Runs with PBE in GPAW 26.7.0 are used to find the biaxial strain in the (001) plane at which BaSrNb2O6 (Fm-3m) has a mean nearest-neighbour distance of 2.202 Å, to within 0.002 Å. Calculations are available only at the following settings: -2.25, -1.5, -0.75 and 0 %.

The first setting tried is 0 %, and the value there is 2.214 Å.

As the result to date is too high, and because stretching a crystal usually moves its atoms apart, the search moves to -0.75 %. This gives 2.202 Å. This is within the tolerance, and the search ends after two runs.